For SrTiO3 (cubic perovskite), we searched for the isotropic strain yielding a band gap of 2.01 eV within 0.01 eV, with each run calculated at the PBE level in the unnamed code. Runs can be carried out only at -3, -2.4, -1.8, -1.2 and 0 %, with no intermediate settings.

We began at −2.4 %, which yields 1.98 eV.

Being too low, this value called for a second run to establish the direction, and at −3 % we find 2.01 eV.

With 2.01 eV at −3 %, the target of 2.01 eV is reached after two runs.